# The degree of spin polarisation near the Fermi level across crystals with the cubic perovskite structure and the search for a target value

We search 8 crystals with the cubic perovskite structure for one with a degree of spin polarisation near the Fermi level of 100 % to within 3 %. Candidates are calculated one after another using PBE in CP2K 2026.2. The calculations start from structures that had been relaxed with PBEsol.

The mean atomic mass of each candidate is already known and is listed below.

| candidate | mean atomic mass (u) |
|---|---|
| SrFeO3 | 38.3 |
| BaRuO3 | 57.3 |
| InFeO3 | 43.7 |
| KCrF3 | 29.6 |
| LaMnO3 | 48.4 |
| YFeO3 | 38.5 |
| YVO3 | 37.6 |
| KCoF3 | 31.0 |

Earlier results for crystals with the cubic perovskite structure show that those with a higher mean atomic mass mostly have a lower degree of spin polarisation near the Fermi level. This tendency guides the choice among the candidates.

The search begins with SrFeO3. Its degree of spin polarisation near the Fermi level is 24 %. Because this is too low, the search moves to KCrF3, a crystal with a lower mean atomic mass of 29.6 u. Its result is 100 %. The search thus ends with this crystal, which meets the target within the tolerance.